Finding the share of Sr replaced by Ca that gives Sr (fcc) a chosen lattice parameter a

At which share of Sr replaced by Ca does the lattice parameter a of Sr (fcc) come to 5.651 Å? The tolerance is 0.020 Å. To answer this, I ran SevenNet-l3i5 calculations in SevenNet 0.13.0. The set of possible settings is 0, 37.5, 62.5, 75 and 100 %, and no others can be run.

The search begins at 62.5 %. Here the result is 5.726 Å. This value is too high. One run does not show which way to go. So a second run is made at 100 %. It gives 5.530 Å. A straight line through the last two runs reaches the target at about 77 %. The nearest available setting is 75 %. It gives 5.661 Å. This result is within the tolerance of the target. The search ends here.